**Tuning the density of LiAu2 (CdI2 type) by biaxial strain in the (0001) plane**

This exercise finds the biaxial strain in the (0001) plane giving LiAu2 (CdI2 type) a density of 13.88 g/cm³, within 0.03 g/cm³. All runs are PBEsol calculations in the unnamed code. The calculations can be set up for the following settings and no others: 0, +1.2, +2.4 and +3.6 %.

The first run, at 0 %, gives 14.10 g/cm³. So far the result is too high. We know that stretching a crystal usually lowers its density. This points to +2.4 % as the next setting, which gives 13.66 g/cm³.

Fitting a straight line to the last two results puts the target near +1.2 %. The run at +1.2 %, the nearest setting, gives 13.86 g/cm³. The deviation from the target of 13.88 g/cm³ is within the tolerance, so no further runs are needed.